Out of 10 films that contain oxygen, we want the one with an ionisation energy of 8.32 eV within 0.10 eV. The ionisation energy comes from PBEsol calculations in Quantum ESPRESSO, done candidate by candidate.

Before starting, it helps to have the band gap of each candidate at hand. These values come from earlier calculations:

| candidate | crystal structure | film | band gap (eV) |
|---|---|---|---|
| GeO2(110) | C222_1 | 4.4 Å | 3.46 |
| LaScO3(10-10) | P6_3/mmc | 9.7 Å | 2.99 |
| TeO2(001) | P4_32_12 | 9.3 Å | 2.43 |
| RbAuO2(100) | Cmcm | 4.7 Å | 1.60 |
| MgSiO3(001) | C2/m | 5.5 Å | 2.91 |
| SrGeTeO6(11-20) | P312 | 10.2 Å | 1.73 |
| ZrTiO4(100) | C2/m | 12.1 Å | 3.09 |
| HfTiO4(001) | P2_1 | 10.1 Å | 2.67 |
| ScGaO3(001) | Pnma | 5.0 Å | 3.00 |
| LiGaO2(001) | I4_1/amd | 8.5 Å | 1.48 |

For films that contain oxygen, earlier results show an ionisation energy that is mostly higher where the band gap is larger. We let this guide which candidate to try. First up is MgSiO3(001), with a result of 6.46 eV. Since we fell short, we look for a larger band gap. ZrTiO4(100), at 3.09 eV, gives 7.39 eV. Fitting a straight line to the last two results gives an estimated band gap of 3.27 eV. GeO2(110), at 3.46 eV, is the best match left. It yields 8.28 eV. The result lies within the tolerance, so this crystal is the one we wanted.